Suppose we need the transverse strain of Si (diamond) to be 0.594 %, to within 0.060 %. At which strain along [001] under uniaxial stress does that happen? Calculations with LDA in SIESTA can tell us. Keep in mind that runs can only be done at the following settings: -2, -1, +1 and +2 %.

Our first try is at -1 %, and it gives 0.290 %. So far the value is too low. Since a crystal that is stretched in one direction usually shrinks across it, the next setting should lie on the side this points to, so we try -2 %. It gives 0.590 %. We are now within the tolerance, which ends the search after two runs.